# Searching over the biaxial strain in its plane for a wanted band gap of Ga2In2Se3S (single layer)

This search concerns Ga2In2Se3S (single layer). We want its band gap to come to 1.81 eV, within 0.05 eV, by choosing the biaxial strain in its plane. Each setting is calculated with r2SCAN in VASP. Settings in between cannot be run. The allowed settings are 0, +1.2, +2.4 and +4.8 %.

We start at +2.4 %. The result is 1.60 eV. This value is too low. One run does not show which way to go. So we make a second run at +4.8 %. It gives 1.17 eV.

By a straight line through the last two points, the target lies at about +1.2 %. We run at +1.2 %, the nearest setting. This gives 1.84 eV. The tolerance is met. The search took three runs in total.